Which biaxial strain in the (001) plane brings the mean nearest-neighbour distance of WP2 (Cmc2_1) to 2.273 Å, give or take 0.001 Å? The answer comes from MS-B86bl calculations in VASP. The data set covers -2, -1, 0, +1 and +2 % and no intermediate settings.

The first run, at −2 %, gives 2.244 Å. So far the result is too low, and stretching a crystal usually moves its atoms apart. This points to 0 % as the next setting. It gives 2.261 Å. By a linear estimate from the last two runs, the target lies at about +1.4 %. Running at +1 %, the nearest available setting, gives 2.269 Å. Moving the same way, only further, the next run is at +2 % and gives 2.273 Å. The run at +2 % meets the target with 2.273 Å. In total, four runs were needed.